Which of the point defects in crystals that contain antimony has the wanted change in volume per atom?

Using VASP with PBEsol, candidates from 14 point defects in crystals that contain antimony are calculated one by one until the change in volume per atom matches -1.52 % within 0.20 %. Earlier calculations give the distance to the site's neighbours of each candidate, listed in the table below.

\begin{tabular}{lrrr}
\hline
candidate & crystal structure & defect & mean distance to neighbours (Å) \\
\hline
SnSbPS6 & R3 & Pb-doped, cell of 36 atoms & 2.87 \\
Cu2Sb & P4/nmm & Fe-doped, cell of 24 atoms & 2.66 \\
Ga3SbAsP & P3m1 & Si-doped, cell of 24 atoms & 2.37 \\
Na6HgSb & P-6m2 & Sn-doped, cell of 48 atoms & 3.37 \\
Al3SbAsP & P3m1 & Ge-doped, +2.4\% biaxial strain in the (0001) plane, cell of 24 atoms & 2.48 \\
Al2In2SbAs3 & R3m & Hg-doped, cell of 32 atoms & 2.70 \\
AlGa2Sb3 & Pm & Sn-doped, cell of 24 atoms & 2.84 \\
Al2GaSb3 & I-4m2 & Ge-doped, cell of 30 atoms & 2.47 \\
In3SbP2 & P3m1 & Si-doped, cell of 24 atoms & 2.56 \\
Ga2SbAs & P-4m2 & Si-doped, cell of 32 atoms & 2.41 \\
AlGaIn2Sb4 & Pmm2 & Te-doped, cell of 32 atoms & 2.85 \\
AlInSbAs & R3m & Zn-doped, cell of 32 atoms & 2.54 \\
Cu3SbS4 & I-42m & Si-doped, cell of 32 atoms & 2.18 \\
GaIn2SbP2 & P3m1 & 12.5\% Mg & 2.57 \\
\hline
\end{tabular}

For point defects in crystals that contain antimony, the distance to the site's neighbours and the change in volume per atom mostly rise together in earlier results, with a larger distance to the site's neighbours going with a larger change in volume per atom. The choice below follows this.

Starting with Pb-doped SnSbPS6, the result is 0.11 %.

That is too high, so the next candidate should have a smaller distance to the site's neighbours: GaIn2SbP2 with 12.5% Mg, with 2.57 Å. It gives -1.09 %.

A straight line through the last two results puts the target at a distance to the site's neighbours of about 2.46 Å. Among the candidates left, Ge-doped Al2GaSb3 comes nearest (2.47 Å), and it gives -1.52 %.

The search among the candidates therefore ends with this crystal, whose result lies within the tolerance.